The task is to find the biaxial strain in the (001) plane at which Ba2HfTiO6 (P4mm) has a strain normal to the plane of −0.762 %. A result within 0.200 % counts. We use PBEsol in VASP. Keep in mind that we cannot pick any setting we like. Runs exist for -2.4, -1.2, +1.2 and +2.4 % and nothing else.

Our starting point is +2.4 %. There the value is −1.534 %.

We are too low at the moment. Recall that a crystal that is stretched in a plane usually gets thinner across it. This points us to +1.2 %, which gives −0.814 %.

The result lies within the tolerance. The search is over after two runs.